### Finding the share of Sn replaced by Pb that gives SnTe (rock salt) the wanted transverse speed of sound

The goal is a transverse speed of sound of 2.061 km/s, within 0.020 km/s, for SnTe (rock salt). The setting to adjust is the share of Sn replaced by Pb, and each run uses PBE in VASP. Runs can only be set up at the following settings: 0, 25, 50, 75 and 100 %.

A first calculation at 25 % yields 1.997 km/s. Next, to find out which way to move from a value that is too low, we run at 50 %: 1.899 km/s.

Taking a straight line through the last two points, the target falls at about 9 %. Running at the nearest setting, 0 %, gives 2.105 km/s. Since 2.061 km/s lies between the results for the adjacent settings 0 % and 25 %, and neither is within the tolerance, no available setting fits. The best we can report is 0 %, giving 2.105 km/s. Linear interpolation between the two suggests about 10 %.

For reference, here are the runs just described, listed in the order in which they were done.

```
share replaced (%)  transverse speed of sound (km/s)
25                                             1.997
50                                             1.899
0                                              2.105
```